# Selection by band gap within a set of crystals of three elements

We look for a crystal among 8 crystals of three elements whose band gap is 0.48 eV, to within 0.02 eV. Each candidate is calculated in turn, using OFR2 in VASP. The atomic positions and cell shapes were taken from a prior r2SCAN+rVV10 relaxation.

Each candidate's mean atomic mass is already known. The table below shows these values.

```
candidate         mean atomic mass (u)
GePb5O8 (P-1)                     88.3
Ga2Ge2S5 (P-3m1)                  49.4
ZrHfSe4 (P2/m)                    97.6
In2Ge2S5 (P-3m1)                  59.5
Sc2Te2Se (R-3m)                   84.8
As2Te2Se (R-3m)                   96.8
ZrTiSe4 (P2/m)                    75.8
Al2Ge2S5 (P-3m1)                  39.9
```

Earlier results for crystals of three elements show that those with a higher mean atomic mass mostly have a larger band gap. This trend guides the choice of candidates.

1. The first candidate is GePb5O8. Its band gap comes out as 2.33 eV.
2. The value is above the target. The next candidate needs a lower mean atomic mass. Al2Ge2S5 has 39.9 u and gives 0.00 eV.
3. A straight line through the last two results puts the target at a mean atomic mass of about 49.9 u. Of the crystals left, Ga2Ge2S5 comes nearest with 49.4 u, and it gives 0.00 eV.
4. This is too low. A crystal with a higher mean atomic mass is next: In2Ge2S5, with 59.5 u. It gives 0.48 eV.

This crystal fulfils the target of 0.48 eV. The search is complete.